# Tuning the band gap of ScAlO3 (Pnma) through the biaxial strain in the (010) plane

Calculations with PBEsol in VASP 6.6.1 are used to find the biaxial strain in the (010) plane at which ScAlO3 (Pnma) has a band gap of 4.77 eV, to within 0.03 eV. The choice is limited to -1.5, -0.75, 0, +0.75 and +1.5 %, because runs were possible only at these settings.

A first run at 0 % results in 4.63 eV.
Because the value is too low and one run gives no direction, a second calculation is done at -1.5 %. The result is 4.88 eV.
A straight line through the last two runs reaches the target at about -0.84 %. The nearest available setting is -0.75 %, which gives 4.76 eV.
This meets the target within the tolerance, which ended the search.